Picking one of the crystals of four elements by its minimum direct gap

Using vdW-DF-cx in SIESTA 5.4.2, I went through 15 crystals of four elements one at a time to find one with a minimum direct gap of 3.10 eV, allowing 0.07 eV. Earlier calculations had given the formation energy for every candidate, listed below.

```
candidate,formation energy (eV/atom)
LiTaCu2Te4 (P-42m),-0.24
GaAsP2Se6 (R3),-0.09
ZrHfPb2O6 (I4mm),-2.80
ScAlIn2N4 (R3m),-0.91
AlGaCu2O4 (P-3m1),-1.80
CaTiCl2O2 (Pmm2),-2.74
SnBN2Cl (I-4m2),-0.42
In4TeSeS2 (Cm),-0.51
ScGaCu2O4 (P-3m1),-1.97
GaAgSeS (I2_12_12_1),-0.49
Al3CuP2Se2 (P-4m2),-0.58
LiZrAlPd (F-43m),-0.61
TiZnCl2O2 (Pmm2),-2.16
Li2ZnSnS4 (I-4),-1.08
SrZr2PbO6 (P4/mmm),-3.13
```

For crystals of four elements, a higher formation energy had mostly gone with a smaller minimum direct gap in earlier results. I chose candidates with that in mind.

The search began with TiZnCl2O2, for which I got 2.09 eV.

The result fell short, so the next pick was SrZr2PbO6, which has a lower formation energy (-3.13 eV/atom). That gave 3.05 eV.

Since that was close enough to 3.10 eV, this crystal was the one sought.